For NbSO (Cmmm), the pressure is varied until the calculated lattice parameter a equals 6.697 Å within 0.007 Å. All runs use PBE in VASP 6.6.1. Only the following settings can be evaluated: 0, 3, 6 and 9 GPa.

The starting point is 3 GPa. The result there is 6.741 Å. At this stage the result is too high. It is known that pressure usually shortens the lattice parameters. The search therefore moves to 9 GPa, where the value is 6.657 Å. A straight line through the last two runs reaches the target at about 6.1 GPa. The nearest available setting is 6 GPa, which gives 6.697 Å. This meets the tolerance, and the search is complete after three runs.